At which strain along [001] under uniaxial stress does the mean nearest-neighbour distance of C (diamond) reach 1.537 Å, within 0.001 Å? I answer this with PBEsol calculations in ABINIT. The settings I can compute are limited to -3, -2, -1 and 0 %.

Run one, at 0 %: 1.541 Å. So far the result is too high. Because stretching a crystal usually moves its atoms apart, the next run used -2 %. It gives 1.533 Å.

Fitting a straight line to the last two runs, I expect the target near -1.0 %. The run at -1 %, the nearest option, gives 1.537 Å. It matches the target of 1.537 Å within the tolerance. Search complete.